Runs with PBE in Quantum ESPRESSO 7.5 are used to find the share of Ru replaced by Co at which the lattice parameter c of Ru (hcp) equals 4.2854 Å within 0.0010 Å. Calculations are available only at the following settings: 0, 2.78, 4.17 and 6.25 %.

At 6.25 %, the result is 4.2735 Å.

Starting at an extreme setting gave a value below the target. The remaining candidates therefore all lie on one side, and 2.78 % is tried next. The result is 4.2850 Å.

The result is close enough to the target of 4.2854 Å, and the search stops here.